For HfSnO4 (P2_1/m), the biaxial strain in the (010) plane is varied until the minimum direct gap comes to 2.592 eV, within 0.010 eV. The calculations use PBEsol in Quantum ESPRESSO. No settings other than -1, -0.5, 0, +0.5 and +1 % can be run.

At 0 %, the result is 2.702 eV. Too high. To find the direction, a second run follows at +0.5 %, giving 2.649 eV. From the last two runs, a linear estimate gives roughly +1.04 %. The closest setting that can be used is +1 %. It yields 2.591 eV. That meets the target of 2.592 eV. Search complete.